The target is a lattice parameter a of 10.510 Å for S (R-3), with a tolerance of 0.020 Å. The pressure is varied between runs, each calculated with HSE06+D3 in VASP. At settings other than 0, 0.5, 1 and 2 GPa, no runs could be done.

The search begins at 0 GPa, where the result is 10.918 Å. It is known that pressure usually shortens the lattice parameters. With the current value too high, the search therefore moves to 0.5 GPa, where the result is 10.760 Å.

By a linear estimate based on the last two runs, the target lies at about 1.29 GPa. The next run is therefore at 1 GPa, with the result 10.653 Å. A straight line through the last two runs reaches the target at about 1.67 GPa. The nearest available setting is 2 GPa, which gives 10.500 Å. This result is close enough to the target of 10.510 Å, so the search stops here, after four runs in total.